Searching crystals that contain barium for a target formation energy

Using r2SCAN in VASP 6.6.1, we calculated the formation energy for one candidate at a time in order to find which of 9 crystals that contain barium reaches −1.17 eV/atom within 0.08 eV/atom.

Prior calculations have established the volume per atom of all the candidates, and we summarise them as follows.

\begin{tabular}{lrr}
\hline
candidate & structure & volume per atom (Å³) \\
\hline
Ba2ZrHfO6 & Fm-3m & 14.658 \\
Ba4BiSb & I4mm & 44.449 \\
Ba3HfGeO7 & I4mm & 14.783 \\
BaAu2O2 & I4\_1/amd & 19.140 \\
Ba2TaOsO6 & P4/mmm & 13.487 \\
BaSb2 & P6/mmm & 36.642 \\
Ba2LaAg3O7 & Pmmm & 15.835 \\
Ba2TaGaO6 & Fm-3m & 13.142 \\
Ba3SrSn2O8 & Cm & 16.098 \\
\hline
\end{tabular}

For crystals that contain barium, previous calculations indicate that those with a larger volume per atom mostly also have a higher formation energy, and the next candidate was chosen on this basis.

We began with Ba2ZrHfO6, for which the formation energy was calculated to be −3.70 eV/atom.

To raise the value, a candidate with a larger volume per atom was selected. BaSb2, with 36.642 Å³, gave −0.78 eV/atom.

To lower the value, a candidate with a smaller volume per atom was selected. BaAu2O2, with 19.140 Å³, gave −1.31 eV/atom.

On the basis of the results obtained so far and the rule that guided the search, the sought crystal should have a volume per atom between 19.140 Å³ and 36.642 Å³. None of the untried candidates falls within this range. The closest value found was that of BaAu2O2, at −1.31 eV/atom.